Calculations with PBEsol in VASP locate the pressure at which the lattice parameter c of Cd (hcp) comes to 5.3393 Å, accepting a deviation of 0.0100 Å. We compute this quantity only at 0, 2, 4 and 8 GPa.

Starting at 8 GPa, we obtain a value of 5.2045 Å.

Because pressure usually shortens the lattice parameters and the present value is too low, we choose 4 GPa as the next setting. It gives 5.3387 Å.

This result lies within the tolerance, and the search ends.